## Finding the strain along [11-20] under uniaxial stress at which Zn2CdSe3 (P3m1) reaches a set volume per atom

The aim is the strain along [11-20] under uniaxial stress at which the volume per atom of Zn2CdSe3 (P3m1) comes to 24.688 Å³, within 0.007 Å³. The runs use r2SCAN in the unnamed code. No setting other than 0, +0.5, +1 and +1.5 % can be run.

Starting at +0.5 %, the value is 24.737 Å³. So far the result is too high. Because stretching a crystal usually gives it more volume, the search moves to 0 %. The result there is 24.690 Å³. That result meets the target of 24.688 Å³ within the tolerance. The search stops after two runs.